Among 8 crystals of the CsCl type, a crystal with a density of states near the Fermi level of 0.858 states/eV per atom within 0.030 states/eV per atom is sought. The density of states near the Fermi level is calculated for one candidate at a time, with PBE+SOC in FLEUR MaX-R8.1. The geometries used here were obtained from an earlier relaxation with PBEsol. The table below lists the known mean atomic mass of each candidate.

```
candidate  mean atomic mass (u)
GaRu                         85
VRu                          76
HfRu                        140
TiRu                         74
ZnAu                        131
ScRu                         73
ZrRu                         96
ScAg                         76
```

The choice is guided by earlier results for crystals of the CsCl type, in which a higher mean atomic mass mostly came with a lower density of states near the Fermi level.

1. The search starts with VRu, which gives 1.540 states/eV per atom.
2. A higher mean atomic mass is sought because the last value is too high. The candidate ZnAu (131 u) is taken and gives 0.236 states/eV per atom.
3. With the result too low, ZrRu is calculated next, as its mean atomic mass of 96 u is lower. The value obtained is 0.301 states/eV per atom.
4. As the last value lies below the target, GaRu, with a lower mean atomic mass of 85 u, follows. It yields 0.881 states/eV per atom.

This crystal is therefore the one sought, and the search ends after four runs.